Problem: which of 12 films that contain fluorine has an ionisation energy of 7.353 eV, within 0.200 eV? The ionisation energy is calculated with PBEsol in GPAW, one candidate at a time. The following table lists the mean nearest-neighbour distance of each candidate, known from earlier calculations.

| candidate | crystal structure | film | mean nearest-neighbour distance (Å) |
|---|---|---|---|
| ScOF(010) | P2_1/c | 5.1 Å | 1.9473 |
| SrAgSF(100) | P4/nmm | 8.1 Å | 2.4328 |
| SrF2(001) | Pnma | 14.8 Å | 2.4179 |
| ZnPbPF(100) | P4/nmm | 5.9 Å | 2.3841 |
| CaF2(111) | fluorite | 6.3 Å | 2.3276 |
| Si4F(111) | – | 13 Å, H-capped, F at the surface | 2.0603 |
| CaClF(111) | – | 8 Å, F at the surface | 2.7776 |
| BaCdPF(100) | P4/nmm | 4.3 Å | 2.5294 |
| Ge4F(111) | – | 13 Å, H-capped, F at the surface | 2.1751 |
| CsBiF6(11-20) | R-3 | 12.0 Å | 2.1440 |
| NaAsF6(001) | Fm-3m | 12.1 Å | 1.8228 |
| MgF2(001) | rutile | 7.6 Å | 1.9241 |

Earlier results for films that contain fluorine show that those with a larger mean nearest-neighbour distance mostly have a lower ionisation energy. This guides the choice of the next candidate.

1. For CaF2(111), the first candidate, the calculated ionisation energy is 8.060 eV.
2. To lower the result, SrF2(001) is taken next, with a larger mean nearest-neighbour distance of 2.4179 Å. It gives 7.229 eV.

This is the crystal that was looked for. The search took two runs.